# Searching among crystals that contain tellurium for a crystal with a set volume per atom

Which of 9 crystals that contain tellurium has a volume per atom of 26.566 Å³, within 0.600 Å³? I calculate the volume per atom with PBE in GPAW, one candidate at a time. For every candidate, the mean atomic mass is known in advance and given below.

```
candidate,structure,mean atomic mass (u)
GeSnSb2Te5,Cm,119.2
Ni2TeSe,P-3m1,81.0
MnCdTe2,Pmmm,105.6
Ni5Te8,P-3m1,101.1
Sn2TeSe,P4/mmm,111.0
Ba2MgTeO6,Fm-3m,52.3
ZrTe,NiAs type,109.4
Bi2TeO2,I4/mmm,115.5
MgZn2Te3,I-4m2,89.6
```

Earlier results for crystals that contain tellurium show that those with a higher mean atomic mass mostly have a larger volume per atom. I use this to choose the next candidate.

I start with Ni2TeSe, which gives 16.993 Å³.

Below the target. A crystal with a higher mean atomic mass comes next, Sn2TeSe with 111.0 u, giving 30.260 Å³.

From the last two results, a linear estimate puts the target at a mean atomic mass of about 102.6 u. Among the remaining crystals, Ni5Te8 is closest with 101.1 u. It gives 21.784 Å³.

A linear estimate from the last two results gives a mean atomic mass of roughly 106.7 u. The closest remaining candidate is MnCdTe2 (105.6 u), which yields 26.394 Å³.

The result lies within the tolerance, so this crystal is the one sought.